Here I determine the biaxial strain in the (100) plane at which Si5GeSn2 (Pm) reaches a mean nearest-neighbour distance of 2.4592 Å, within 0.0020 Å, by calculation with r2SCAN in VASP 6.6.1. For the calculations, I am limited to 0, +1.5, +3 and +4.5 %.

Starting at 0 %, I get 2.4327 Å.

The result is too low. I know that stretching a crystal usually moves its atoms apart, so the next setting is +1.5 %. It gives 2.4460 Å.

I draw a straight line through the last two results. It meets the target near +3.0 %, so I run at +3 %, the closest setting, and get 2.4599 Å.

I am now within the tolerance of the target and stop after three runs.